The aim is to set the biaxial strain in the (100) plane so that Ba2TiSnO6 (P4/mmm) reaches a band gap of 1.783 eV, to within 0.020 eV. Calculations with PBE in CP2K 2026.2 are used for this. The available settings are -2.4, -1.6, -0.8 and 0 %. No others can be run.

Run one, at -1.6 %, returns 1.736 eV. The value is below the target. To find out which way to move, we add a run at -2.4 %. This gives 1.793 eV. That is close enough to 1.783 eV. The search stops after two runs. Between the runs, interpolation gives about -2.260 % for exactly 1.783 eV.